## Screening crystals of space group P2/m for a wanted density of states near the Fermi level

Search over 13 crystals of space group P2/m for a density of states near the Fermi level of 1.499 states/eV per atom within 0.040 states/eV per atom. Method: PBE in Elk 10.4.9, one candidate per run. The crystal structures were relaxed beforehand with PBEsol. Each candidate's mean atomic mass is known beforehand and given below.

```
candidate  mean atomic mass (u)
WMo3                        118
TiMo5                        88
TaMo3                       117
NbMo3                        95
TaMo5                       110
Al3Cu2Ru5                    71
NiMo3                        87
Au3PtSn4                    158
Cu3PtSn4                    108
WMo5                        111
ScNb3                        81
NiIrRu2                     113
Mn2CoNi                      57
```

Among crystals of space group P2/m, a higher mean atomic mass has mostly gone with a lower density of states near the Fermi level in earlier results, and the choice follows this.

The first candidate is TiMo5, with a density of states near the Fermi level of 0.606 states/eV per atom. Too low. Next is Mn2CoNi, whose mean atomic mass is lower (57 u). Result: 1.513 states/eV per atom. This crystal is therefore the answer, found after two runs.